We seek the pressure at which Cs2AgSbCl6 (Fm-3m) has an effective hole mass of 0.29 mₑ (tolerance 0.01 mₑ). The effective hole mass is calculated with PBEsol, using VASP. The runs are restricted to 0, 2, 4 and 6 GPa, and no other settings are available.

We start at 4 GPa and obtain 0.31 mₑ. Since the result exceeds the target and one run gives no direction, we next try 6 GPa and obtain 0.29 mₑ. The result agrees with the target of 0.29 mₑ within the tolerance, so no further runs are needed.